Finding a crystal with a chosen formation energy among crystals of space group Imm2

We search 17 crystals of space group Imm2 for one with a formation energy of -0.95 eV/atom, allowing 0.04 eV/atom either way. Each candidate is calculated on its own, with PBEsol in Quantum ESPRESSO.

Each candidate's mean nearest-neighbour distance is known from earlier calculations, as shown in this table:

| candidate | mean nearest-neighbour distance (Å) |
|---|---|
| Al2In3As5 | 2.51 |
| Al2In3Sb5 | 2.71 |
| Al2In3P5 | 2.42 |
| V3Co2RuSi3 | 2.33 |
| HfTi3 | 2.89 |
| Al3BiAs2 | 2.50 |
| Ga2InAs2P | 2.42 |
| Ga2In3As2N3 | 2.21 |
| CrCoCu | 2.43 |
| GaIn4Sb3As2 | 2.63 |
| GaIn4Sb3P2 | 2.56 |
| TaNbCrN3 | 2.10 |
| Al2In5As6P | 2.56 |
| Al3AsP2 | 2.38 |
| Hf3Si3N8 | 1.87 |
| Al3GaInAs5 | 2.48 |
| ScAu7Pt | 2.80 |

To choose well, we use what earlier results show for crystals of space group Imm2, namely that a larger mean nearest-neighbour distance mostly comes with a higher formation energy.

The first candidate is Ga2In3As2N3, which gives -0.03 eV/atom.

That is too high, so next we try a crystal with a smaller mean nearest-neighbour distance: Hf3Si3N8, whose mean nearest-neighbour distance is 1.87 Å. It gives -1.23 eV/atom.

The value is below the target. We move to a larger mean nearest-neighbour distance and pick TaNbCrN3, with 2.10 Å, which gives -0.97 eV/atom.

That is the crystal we wanted. The search ends here.